# Search for a given Young's modulus in crystals of space group P3m1

Target: a Young's modulus of 102 GPa, within 5 GPa, among 12 crystals of space group P3m1. Candidates are computed in turn with PET-OMat-S+D3(BJ) in UPET. Each candidate's volume per atom, taken from earlier calculations:

```
candidate,volume per atom (Å³)
Al5Ga3Te2Se3S3,24.6
Al3GaTe2Se2,27.3
YScInN3,12.7
Ga4Te3S,27.8
ZrPI,26.7
Cd3Te2Se,32.6
LuY2Ni3Sb3,20.2
SrGaGeH,18.7
Zr3HfSe7S,24.0
Hf2SeS3,22.2
TiSn3SeS7,22.1
HfTiS4,20.2
```

Since a larger volume per atom has mostly meant a lower Young's modulus for crystals of space group P3m1 in earlier results, the next candidate is picked by its volume per atom.

First candidate: YScInN3, with a Young's modulus of 255 GPa.

To come down, the next choice is Al5Ga3Te2Se3S3, whose volume per atom of 24.6 Å³ is larger. It gives 46 GPa.

A straight line through the last two results puts the target at a volume per atom of about 21.4 Å³. Of those left, TiSn3SeS7 comes nearest (22.1 Å³) and gives 51 GPa.

The result is too low. Next comes SrGaGeH, whose volume per atom is smaller (18.7 Å³). It gives 102 GPa.

The result meets the target of 102 GPa, which ends the search with this crystal.